# Finding a crystal with a given Debye temperature among crystals that contain selenium

The candidates are 12 crystals that contain selenium. The goal is a Debye temperature of 321 K, within 8 K. We calculate the Debye temperature of one candidate after another, with MACE-MPA-0 in MACE 0.3.16. The table below gives the mean nearest-neighbour distance for each candidate. The values come from earlier calculations.

| candidate | mean nearest-neighbour distance (Å) |
|---|---|
| Mg7ZnSe8 (Cmmm) | 2.732 |
| Zn6Cd6Te2SeS9 (P31m) | 2.448 |
| Pb6Se5S (C2/m) | 3.064 |
| Mg6TeSe4S (P3m1) | 2.588 |
| ZnBe3Se2S2 (P3m1) | 2.183 |
| Zn2Cd2SeS3 (P3m1) | 2.443 |
| In3AgSb2Se2 (P-4m2) | 2.750 |
| Cu6SbAsSe8 (Amm2) | 2.437 |
| ZnPb3Se2S2 (Cm) | 2.612 |
| MgZn3Se4 (Pm) | 2.500 |
| MgZn4SeS4 (R3m) | 2.391 |
| EuTlSeS (R3m) | 2.993 |

Earlier results for crystals that contain selenium show that a larger mean nearest-neighbour distance mostly goes with a lower Debye temperature. We use this to choose.

1. The calculation for Cu6SbAsSe8 comes first. It gives a Debye temperature of 198 K.
2. The result is below the target. We pick a crystal with a smaller mean nearest-neighbour distance. This is ZnBe3Se2S2, at 2.183 Å. It gives 432 K.
3. Linear estimate for the mean nearest-neighbour distance: about 2.303 Å. Nearest remaining candidate: MgZn4SeS4, with 2.391 Å. Result: 322 K.

This crystal fits. The search stops here.